The aim was to find the pressure at which the effective electron mass of Zr4HfO10 (R-3m) reached 0.88 mₑ, within 0.01 mₑ. This was answered with r2SCAN+D3(BJ)-ATM calculations in the unnamed plane-wave code. Relaxation of the structures had been done with r2SCAN, ahead of the calculations listed here. The set of settings was fixed in advance at 0, 5, 10, 15 and 20 GPa, so runs could be made at these values only.

The first run, at 5 GPa, gave 0.91 mₑ.
The result exceeded the target, but a single run gave no direction. A second run at 0 GPa gave 0.93 mₑ.
This moved away from the target, so the search turned to the other side, at 15 GPa, which gave 0.86 mₑ.
The last two runs, joined by a straight line, met the target near 10.7 GPa. The next run used 10 GPa, as near as was available, and gave 0.88 mₑ.
This was within the tolerance, and the search ended after four runs.